Here, PBE calculations in GPAW locate the strain along [001] under uniaxial stress that gives WO3 (ReO3 type) a uniaxial stress of 10.9 GPa to within 1.0 GPa. Runs are possible at -2, -1, +1 and +2 % only.

The initial setting is +1 %, and the result is 5.7 GPa. So far the result is too low, and more stretching needs more tensile stress. The next run therefore uses +2 % and yields 10.9 GPa. This lies within the tolerance, so the search stops here.